**Search over biaxial strain in the (0001) plane for a target mean nearest-neighbour distance in ZrTiVN3 (P3m1)**

The question for this part of the work was at what biaxial strain in the (0001) plane the mean nearest-neighbour distance of ZrTiVN3 (P3m1) comes to 2.1428 Å, within 0.0010 Å. We answered it with revTPSS calculations in VASP. Only the settings 0, +0.8, +1.6 and +2.4 % were available for runs, and no values between them have been computed.

Our starting point was 0 %, where the calculation gave 2.1351 Å. The value obtained so far was too low, and since stretching a crystal usually moves its atoms apart, the search moved to +1.6 %, which gave 2.1508 Å.

From a linear estimate based on the last two runs we expected the target at about +0.78 %, so we ran at +0.8 %, the closest setting available, and obtained 2.1430 Å. This lies within the tolerance, so the search ended here after three runs.